A series of PET-OMat-S calculations in UPET was undertaken to establish the pressure at which the volume per atom of Ag3SbS3 (R3c) lies within 0.080 Å³ of 22.266 Å³. Calculations can be carried out only at the following settings: 0, 0.5, 1, 1.5 and 2 GPa.

The initial run was made at 0 GPa and produced 23.589 Å³. It is established that pressure lowers the volume per atom. Given that the value so far is too high, the next setting to examine is 1 GPa, and its result is 22.623 Å³.

On a straight-line estimate through the last two results, the target lies at about 1.37 GPa. The next run was therefore made at 1.5 GPa, the nearest possible setting, and gave 22.243 Å³. The search is therefore complete, having required three runs in total.